# Tuning the band gap of WMoS4 (P-6m2) through the strain along [11-20] under uniaxial stress

The aim of this part of the work was to locate the strain along [11-20] under uniaxial stress for which the band gap of WMoS4 (P-6m2) equals 0.733 eV within a tolerance of 0.020 eV. The calculations were carried out with GFN1-xTB in tblite. Since runs are possible only at -2.4, -1.2, +1.2 and +2.4 %, the answer is restricted to these values.

The search started from -1.2 %, which gives a value of 1.032 eV. This value is too high, and since a single run does not show in which direction to proceed, a second calculation was performed at -2.4 %, giving 1.137 eV. From a linear estimate through the previous two runs, the target should lie at about +2.2 %. The closest setting that can be used is +2.4 %, and it gives 0.746 eV. This is close enough to the target of 0.733 eV to fall within the tolerance, which ended the search.